Which of 11 crystals that contain selenium has an effective electron mass of 0.87 mₑ, within 0.03 mₑ? The effective electron mass is calculated with PBEsol in the unnamed plane-wave code, one candidate at a time.

The table lists the minimum direct gap of each candidate from earlier calculations.

```
candidate     structure  minimum direct gap (eV)
ZnSnPbSe4           I-4                      1.2
Na2H6SeSO10          P1                      4.0
AgBSe2            I-42d                      1.6
LaAg2BiSe2O2       P4mm                      0.5
ScCuSe2           I-42d                      1.3
Mg2ZnCdSe4        I-42m                      1.6
Zn2TeSe              P2                      0.4
Zn5Cd2Se7           R3m                      0.7
Mg2Cd4SeS5         P3m1                      0.9
Zn2Cd2Te3Se          C2                      0.8
MgAlGaSe4           I-4                      2.2
```

Among crystals that contain selenium, a larger minimum direct gap has mostly gone with a larger effective electron mass in earlier results. The search uses this to pick the next candidate. A first calculation for AgBSe2 yields 0.37 mₑ. Too low, so the search moves to a larger minimum direct gap. MgAlGaSe4, with 2.2 eV, gives 0.19 mₑ. The result for MgAlGaSe4 moved away from the target, against the rule of thumb. So the minimum direct gap is not all that counts, and the search goes on. Since the value is below the target, Na2H6SeSO10 is chosen for its larger minimum direct gap of 4.0 eV. Its result is 0.87 mₑ. The crystal matches the target of 0.87 mₑ. The search ends after three runs.